Which of 13 films that contain strontium has an ionisation energy of 7.16 eV, within 0.20 eV? We calculate the ionisation energy one candidate at a time with HSE06@PBE in GPAW. The crystal structures used here had been relaxed beforehand with a different method, PBE.

Values of the band gap from earlier calculations are available for all candidates and appear in the table that follows.

| candidate | crystal structure | film | band gap (eV) |
|---|---|---|---|
| Sr2MgB2O6(100) | C2/m | 12.0 Å | 4.817 |
| SrSnO3(001) | Pnma | 8.7 Å | 2.599 |
| BaSrCl4(110) | – | 10 Å, Sr at the surface | 5.815 |
| SrMoGeO6(11-20) | P312 | 10.3 Å | 4.129 |
| Sr3Cd3Ge3Te8Se4(100) | – | 13 Å, Se at the surface | 1.258 |
| SrH2(111) | fluorite | 16.9 Å | 2.187 |
| Sr3Cd3Ge3Te8S4(100) | – | 13 Å, S at the surface | 1.338 |
| BaSrF4(11-20) | R-3m | 6.4 Å | 7.172 |
| SrBr2(100) | Pnma | 17.3 Å | 5.528 |
| Sr2PdO3(100) | Immm | 3.6 Å | 1.810 |
| Sr2SO(11-20) | R-3m | 4.0 Å | 3.224 |
| BaSrO2(11-20) | R-3m | 9.6 Å | 2.795 |
| SrPbF4(11-20) | R-3m | 6.3 Å | 5.827 |

The choice of candidates was guided by earlier results for films that contain strontium, in which a larger band gap mostly came with a higher ionisation energy. Starting with Sr3Cd3Ge3Te8Se4(100), the calculated ionisation energy is 5.77 eV. To raise the result, we choose a crystal with a larger band gap, BaSrO2(11-20) at 2.795 eV, which gives 3.98 eV. The result for BaSrO2(11-20) moved away from the target, against the rule of thumb, so the band gap is not all that counts. The search continues. With the result too low, the search moves to BaSrF4(11-20), whose band gap of 7.172 eV is larger, and obtains 7.97 eV. Following a linear estimate of about 6.283 eV for the band gap, we choose SrPbF4(11-20), the closest remaining candidate at 5.827 eV, and obtain 7.11 eV. This is the crystal that was sought, and the search ends here.